### Search among crystals of space group R-3m for a given density of states near the Fermi level

To find which of 11 crystals of space group R-3m has a density of states near the Fermi level of 1.1 states/eV per atom within 0.1 states/eV per atom, I calculated the candidates one by one using the unnamed plane-wave code at the PBEsol level.

The candidates and their known mean atomic masses are as follows.

```
candidate  mean atomic mass (u)
CoAg                       83.4
In                        114.8
ZnBe6Ni                    22.3
KDyTe2                    114.2
AuPd                      151.7
PdPt                      150.8
CuPd                       85.0
Pt4B                      158.2
Pt                        195.1
ZrTiC2                     40.8
Hf2Ti2C3N                  62.8
```

In earlier results for crystals of space group R-3m, those with a higher mean atomic mass mostly had a higher density of states near the Fermi level. I relied on this when choosing the next candidate. A first calculation for Hf2Ti2C3N gave 0.2 states/eV per atom. To bring the value up, I chose PdPt, whose mean atomic mass is higher at 150.8 u. Its result was 1.9 states/eV per atom. I estimated the required mean atomic mass at about 109.4 u with a straight line through the last two points. KDyTe2, at 114.2 u, was the closest match left and gave 1.7 states/eV per atom. The value was too high. CoAg has a lower mean atomic mass (83.4 u) and gave 1.1 states/eV per atom. Its value matches the target of 1.1 states/eV per atom within the tolerance, so this is the crystal I was looking for.